**A search over the biaxial strain in the (0001) plane for a given volume per atom of Zn2PCl (P3m1)**

For Zn2PCl (P3m1), the question was which biaxial strain in the (0001) plane would bring the volume per atom to 20.18 Å³, within 0.05 Å³. Runs with LDA in VASP 6.6.1 were made to settle it. Only -3.6, -2.4, -1.2 and 0 % were open to calculation, so the answer had to be chosen from among these values.

The first run, at −1.2 %, gave 20.53 Å³. The result so far was too high. Since stretching a crystal usually gives it more volume, the next run used −3.6 %, which gave 19.84 Å³. From the last two runs, a linear estimate put the target at about −2.4 %. The nearest setting we could use was −2.4 %. It gave 20.18 Å³. The result was close enough to 20.18 Å³, within the tolerance, and the search stopped here.